# Finding a crystal with a target basal-plane Drude plasma energy among crystals of space group P-6m2 that contain nickel

We look for a basal-plane Drude plasma energy of 6.389 eV, within 0.100 eV, among 10 crystals of space group P-6m2 that contain nickel, calculating one candidate at a time with PBEsol in the unnamed code. Earlier calculations give the volume per atom of each candidate:

```
candidate,volume per atom (Å³)
In2Ni3Sn,16.76
NiCu3,11.04
In2Ni3Ag,16.31
Sr2NiCuP2,19.68
Sr2NiCuSb2,24.90
NiRu5,12.94
Al3Ni,14.18
In2Ni3Pd,15.83
NiAg3,15.14
In2Ni3Cu,15.43
```

For crystals of space group P-6m2 that contain nickel, earlier results suggest that the basal-plane Drude plasma energy is mostly lower when the volume per atom is larger. We let this guide the search. Starting with NiCu3, we get a basal-plane Drude plasma energy of 6.721 eV. This lies above the target. A crystal with a larger volume per atom comes next, namely NiRu5 (12.94 Å³), and the result is 7.557 eV. The rule of thumb fails for NiRu5: its result moved away from the target. The volume per atom is not the whole story, so we go on. To come down, we choose In2Ni3Pd, whose volume per atom is larger, at 15.83 Å³. Its result is 3.894 eV. Draw a straight line through the last two results: it reaches the target at a volume per atom of about 13.86 Å³. Among those left, Al3Ni with 14.18 Å³ is nearest. Its result is 6.441 eV. That matches 6.389 eV closely enough, and we have found our crystal.